The aim is to find, among 14 crystals of space group I4_1/amd, one with a maximum atomic spin moment of 1.7 μB within 0.2 μB. Candidates are calculated one at a time with PBE+U in VASP 6.6.1.

The table below lists the volume per atom for each candidate, taken from earlier calculations.

```json
[
  {"candidate": "V2InO4", "volume per atom (Å³)": 12.30},
  {"candidate": "Ta2Fe2O7", "volume per atom (Å³)": 12.51},
  {"candidate": "Fe2HgO4", "volume per atom (Å³)": 12.62},
  {"candidate": "Mg2VO4", "volume per atom (Å³)": 10.71},
  {"candidate": "VAl2O5", "volume per atom (Å³)": 11.51},
  {"candidate": "Fe2Tc2O7", "volume per atom (Å³)": 11.58},
  {"candidate": "CdNi2O4", "volume per atom (Å³)": 11.47},
  {"candidate": "Ni2PO5", "volume per atom (Å³)": 10.84},
  {"candidate": "EuCo9Sn2", "volume per atom (Å³)": 14.40},
  {"candidate": "GdCoNi8Si2", "volume per atom (Å³)": 12.26},
  {"candidate": "EuCo9Ge2", "volume per atom (Å³)": 13.01},
  {"candidate": "Ni2Tc2O7", "volume per atom (Å³)": 11.31},
  {"candidate": "Fe2Cu2O3", "volume per atom (Å³)": 13.40},
  {"candidate": "EuCo9Si2", "volume per atom (Å³)": 12.45}
]
```

For crystals of space group I4_1/amd, previous results indicate that the maximum atomic spin moment is mostly larger where the volume per atom is larger. Candidates are chosen accordingly. For the first candidate, EuCo9Sn2, the maximum atomic spin moment is found to be 6.7 μB. The value lies above the target. The next candidate has a smaller volume per atom: GdCoNi8Si2, at 12.26 Å³, which gives 6.9 μB. With GdCoNi8Si2, the value moved the wrong way, despite the guide. The volume per atom does not account for everything, and further candidates are calculated. As the value is above the target, Mg2VO4 is tried next, having a smaller volume per atom (10.71 Å³). It yields 1.0 μB. By a linear estimate from the last two results, the target corresponds to a volume per atom of about 10.89 Å³. The nearest remaining candidate is Ni2PO5, at 10.84 Å³. It gives 1.6 μB. This crystal fulfils the requirement. No further candidates are examined.